This example searches among 14 crystals that contain indium. The goal is a band gap of 1.0 eV, within 0.1 eV. Each run calculates one candidate with PBE in Quantum ESPRESSO. The table lists the formation energy for each candidate. These values come from earlier calculations.

| candidate | formation energy (eV/atom) |
|---|---|
| ScInN2 (Imma) | -0.76 |
| AlIn2As2N (P3m1) | -0.16 |
| GaIn2N3 (Cmc2_1) | -0.07 |
| In3SbPN (Imm2) | 0.12 |
| In4Sb2AsP (P1) | -0.15 |
| CaIn2Se4 (I-42m) | -0.88 |
| In2GeSnO7 (Cm) | -1.55 |
| AlInO3 (Cc) | -2.18 |
| AlIn2B5N8 (P3m1) | -0.27 |
| InSbTe3 (Cc) | -0.13 |
| Al2GaInO6 (P-3m1) | -2.27 |
| ScGaInN3 (Cm) | -0.65 |
| AlGaInSbAs2 (Pmn2_1) | -0.24 |
| Al2InAs2N (I-4m2) | -0.33 |

Among crystals that contain indium, a higher formation energy mostly goes with a smaller band gap. This is known from earlier results, and it guides our choice.

The first candidate is Al2GaInO6. Its band gap comes out as 2.5 eV. This is too high. So we pick a crystal with a higher formation energy: ScInN2, with -0.76 eV/atom. It gives 0.6 eV. A straight line through the last two results puts the target at a formation energy of about -1.08 eV/atom. Of the crystals left, CaIn2Se4 comes nearest, with -0.88 eV/atom. It gives 1.0 eV. This matches the target of 1.0 eV, so this crystal is the answer.